At which strain along [001] under uniaxial stress does the density of TiCrN2 (P4/mmm) reach 5.85 g/cm³, within 0.01 g/cm³? Calculations with PBEsol in Quantum ESPRESSO answer this. Runs are possible only at 0, +1.2, +2.4 and +3.6 %.

The search starts at +1.2 %. The result is 5.90 g/cm³.
So far the value is too high. It is known that stretching a crystal usually lowers its density. This points to +3.6 % as the next setting. The result is 5.80 g/cm³.
Joined by a straight line, the last two runs reach the target at about +2.4 %. So the next run is at +2.4 %, the nearest setting available. It gives 5.85 g/cm³.
The result is close enough to the target. No further runs are needed.